At which share of Sb replaced by P does the mean nearest-neighbour distance of Al5Sb4As (Cm) come to 2.422 Å, within 0.008 Å? We find out with PET-OMAD-S in UPET 0.3.1. We can run the calculation only at 0, 37.5, 62.5, 75 and 100 %.

At 100 % the calculation gives 2.375 Å.

With the first run placed at the extreme end of the range and its result too low, the search could only move in one direction. 62.5 % was therefore tried next, giving 2.425 Å.

That is close enough to 2.422 Å, and we stop here after two runs.